For AlCu (R-3m), a Fermi velocity of 9.00 ×10⁵ m/s is targeted, with a tolerance of 0.05 ×10⁵ m/s. The biaxial strain in the (0001) plane is varied, and each setting is calculated with r2SCAN in VASP. Before these calculations, all structures were relaxed with PBEsol. Runs could be carried out at -3, -2, -1 and 0 % and at no other setting.

The initial setting is 0 %. It gives 9.54 ×10⁵ m/s.

The first run was made at an extreme setting. Its result was too high. This left only the settings on one side as candidates. The next choice was -2 %, which gave 8.99 ×10⁵ m/s. The target was 9.00 ×10⁵ m/s, and this result lies within the tolerance. The search therefore ends.